We search 12 crystals of the Cu3Au type for a shear modulus of 31.6 GPa, with a tolerance of 5.0 GPa. Candidates are calculated one by one using MACE-MPA-0 in MACE 0.3.16.

Previous calculations provide the mean nearest-neighbour distance of each candidate. The table lists them.

| candidate | mean nearest-neighbour distance (Å) |
|---|---|
| FePt3 | 2.77 |
| SrGa3 | 3.22 |
| AuPt3 | 2.84 |
| AgAu3 | 2.94 |
| PdPt3 | 2.80 |
| NiAu3 | 2.85 |
| TaCo3 | 2.58 |
| FePd3 | 2.76 |
| NbRh3 | 2.77 |
| FeNi3 | 2.51 |
| TaRu3 | 2.77 |
| Ru3Mo | 2.74 |

For crystals of the Cu3Au type, earlier results link a larger mean nearest-neighbour distance to a lower shear modulus in most cases. The choice of candidates follows this rule.

First we calculate AgAu3: the shear modulus is 23.4 GPa. The value is too low. AuPt3, with a smaller mean nearest-neighbour distance of 2.84 Å, comes next and gives 47.7 GPa. Drawing a straight line through the last two results gives a mean nearest-neighbour distance of about 2.91 Å for the target. Next, then, is NiAu3 (2.85 Å), with 34.2 GPa. With this result the target of 31.6 GPa is met, and the search among the crystals is complete.